**Among point defects in crystals that contain zinc, one crystal with the wanted defect formation energy**

The aim is to find, among 12 point defects in crystals that contain zinc, one with a defect formation energy of 11.700 eV within 0.300 eV. Candidates are calculated one at a time with r2SCAN+D3(BJ)-ATM in the unnamed plane-wave code.

The table below lists the outward shift of the neighbours for each candidate, taken from earlier calculations.

```
candidate,crystal structure,defect,mean outward shift of neighbours (Å)
Mg4ZnHgSe2S4,Cm,"Mg vacancy (site 3 of 4), cell of 23 atoms",0.241
Mg2ZnCdO4,Pmm2,"Zn vacancy, cell of 31 atoms",0.174
Mg2ZnO3,P-3m1,"O vacancy (next to 6 Mg), cell of 23 atoms",0.012
ScZnAlO4,R3m,"O vacancy (next to 3 Sc and 1 Zn), −3% biaxial strain in the (0001) plane, cell of 27 atoms",-0.088
Zn5Cd2Se2S5,R3m,"Zn vacancy (site 1 of 5), cell of 41 atoms",-0.012
MgZnSi2N4,Pc,"Si vacancy (site 1 of 2), cell of 31 atoms",0.264
Zn2CdO3,P6_3mc,"Zn vacancy (site 1 of 2), cell of 47 atoms",0.172
SrZnSbF,P4/nmm,"F vacancy, cell of 31 atoms",0.082
Mg2Zn4Te5Se,P3m1,"Zn-on-Te antisite (site 5 of 5), cell of 36 atoms",-0.067
Zn2BiSbO6,R-3,"Zn vacancy, cell of 39 atoms",0.166
ZnS,P6_3mc,"S vacancy (site 1 of 2), cell of 31 atoms",-0.218
Zn3TeO6,R3,"Te vacancy, cell of 39 atoms",0.243
```

Earlier results for point defects in crystals that contain zinc show that those with a larger outward shift of the neighbours mostly have a higher defect formation energy. This guides the choice of candidates. The calculation for the O vacancy in Mg2ZnO3, the first candidate, gives a defect formation energy of 7.440 eV. As the value is below the target, the Mg vacancy in Mg4ZnHgSe2S4 is tried next, having a larger outward shift of the neighbours (0.241 Å). It yields 4.838 eV. The result for the Mg vacancy in Mg4ZnHgSe2S4 does not follow the rule of thumb and lies further from the target. Factors other than the outward shift of the neighbours must matter, so the search is continued. Since the result is too low, the Si vacancy in MgZnSi2N4 is chosen next for its larger outward shift of the neighbours of 0.264 Å. The result is 11.522 eV. With 11.522 eV, the Si vacancy in MgZnSi2N4 meets the target of 11.700 eV. In all, three runs were made.